Choosing the biaxial strain in the (001) plane for a wanted density of Si4GeSnO12 (C2)

The density of Si4GeSnO12 (C2) should come to 3.24 g/cm³, within 0.01 g/cm³. Runs with rigid-ion Morse in LAMMPS search for the biaxial strain in the (001) plane that gives it. Runs are possible only at -2, -1, 0, +1 and +2 %.

A first run at 0 % yields 3.20 g/cm³. Because stretching a crystal usually lowers its density, a value that is too low points to -2 % as the next setting. It gives 3.32 g/cm³. A straight line through the two latest runs hits the target at about -0.7 %. At -1 %, the nearest available setting, the result is 3.26 g/cm³. The search ends without a match. Of -1 % and 0 %, whose results enclose the target 3.24 g/cm³, -1 % is closer with 3.26 g/cm³, but still outside tolerance. A linear estimate places the target at about -0.7 %.

All runs described above, in the order they were made:

| strain (%) | density (g/cm³) |
|---|---|
| 0 | 3.20 |
| -2 | 3.32 |
| -1 | 3.26 |